At which thickness of a film with (100) faces does ZrO2 (P4_2/nmc) attain an ionisation energy of 4.972 eV, within 0.040 eV? PBE calculations in Quantum ESPRESSO address this. Runs are available at 5.4, 9.1, 12.7 and 16.3 Å and at no intermediate values.

Initially, at 16.3 Å, the value is 5.673 eV. Starting from the outermost setting produced a result that was too high. This leaves one side of the range, and 9.1 Å is tried next, giving 5.073 eV. Further along, at 5.4 Å, the result is 4.952 eV. This value is within the tolerance, and the search stops here after three runs.